### The minimum direct gap of Al5InN6 (P31m) as a function of the biaxial strain in the (0001) plane

This part of the report searches for the biaxial strain in the (0001) plane that gives Al5InN6 (P31m) a minimum direct gap of 2.461 eV, within 0.030 eV, based on calculations with PBE in the unnamed code. Only the settings -3, -1.5, 0, +1.5 and +3 % were available for the runs.

The search begins at +1.5 %, where the result is 2.697 eV. Because the value is too high and the direction is not yet known, the next run was made at +3 %, and it gives 2.471 eV. Since this result lies within the tolerance, the search was complete after two runs.